For ZrNbN2 (P4/mmm), the mean nearest-neighbour distance is to reach 2.2215 Å, within 0.0020 Å. The biaxial strain in the (001) plane needed for this is found with PBE calculations in CP2K 2026.2. The available runs are limited to 0, +1.2, +2.4 and +3.6 %.

The search starts at 0 %. This gives 2.2529 Å.

Too high a result at the end of the range leaves only one direction open. The first run gave such a result. The next run therefore uses +1.2 %. It yields 2.2395 Å.

A linear estimate from the last two runs puts the target near +2.8 %. The closest available setting is +2.4 %, which gives 2.2287 Å.

A straight line through the last two runs reaches the target at about +3.2 %. The nearest setting available is +3.6 %. It gives 2.2205 Å.

This is within the tolerance. The search ends here.